At what shear strain between [010] and [001] does the mean nearest-neighbour distance of TiTaSi2Ge2 (F222) reach 2.5655 Å, to within 0.0006 Å? We answer this with calculations using r2SCAN in GPAW. The choice is restricted to 0, +1.5, +3 and +4.5 %, since these are the only settings at which a run can be made.

The search opens with a run at 0 %, which gives 2.5738 Å. Starting at an end of the range gave a value that was too high. That leaves a single direction to search in, and the next choice is +3 %. It yields 2.5655 Å. This is within the tolerance, and the search ends here after two runs.